For TaNbCN (P3m1) we seek the strain along [0001] under uniaxial stress that brings its transverse strain to -0.608 %, allowing a tolerance of 0.070 %. The calculations are run with PBEsol in VASP 6.6.1. The calculations can be carried out only at the following settings: -1.5, -0.75, +0.75 and +1.5 %.

A first calculation at -1.5 % yields 0.756 %. Our value is too high at this stage. Since a crystal that is stretched in one direction usually shrinks across it, the next setting to try is +0.75 %, and it gives -0.326 %.

From a linear estimate, about +1.34 % should hit the target. The closest available setting is +1.5 %, and its result is -0.626 %. The value is now close enough to -0.608 %, and no further runs are needed.